The lattice parameter b of crystals of space group Fmm2 that contain selenium and the closest match to a target

A lattice parameter b of 11.51 Å, within 0.10 Å, is the target for a search among 13 crystals of space group Fmm2 that contain selenium. The calculations use PBEsol in GPAW, one candidate after another. Known values of the mean atomic mass for all candidates:

```
candidate,mean atomic mass (u)
Li2NbSe2,52.95
VTl3Se2S2,110.77
In4Te2SeS,103.19
Cu2HgSnSe2S2,83.56
Zn2Cd2SeS3,66.34
Li2Ga2Te3Se,76.89
Mg3ZnSe2S2,45.04
Na2Ga2Te3Se,80.90
MgZn3Se2S2,55.31
Mg2Ge2SeC2S,41.12
Cs4Si3Se3,85.28
Ga2Ag2Te3Se,102.12
Ga2In2Te3Se,103.86
```

For crystals of space group Fmm2 that contain selenium, earlier results link a higher mean atomic mass to a larger lattice parameter b in most cases. The choice of the next candidate follows this trend.

The search starts with Na2Ga2Te3Se, which gives 11.35 Å.

This is too low, so the next candidate has a higher mean atomic mass: Cu2HgSnSe2S2, at 83.56 u. It gives 8.04 Å.

This goes against the rule of thumb: the value for Cu2HgSnSe2S2 lies further from the target. Other factors besides the mean atomic mass play a part. Since the value lies below the target, Ga2In2Te3Se is chosen next for its higher mean atomic mass of 103.86 u. It yields 11.49 Å.

This is the crystal that was looked for, and the search stops here.